For CrAlCl2O2 (Pmm2), the question is which strain along [010] under uniaxial stress gives a volume per atom of 14.88 Å³, with a tolerance of 0.02 Å³. The runs use LDA+U in SIESTA. Calculations are available only at -1.5, 0, +1.5 and +3 %.

The search begins at 0 %, which gives 14.65 Å³. The value found up to this point is too low. Stretching a crystal usually gives it more volume, so the search moves to +3 %, where the result is 14.88 Å³. This meets the target of 14.88 Å³ within the tolerance, which ends the search.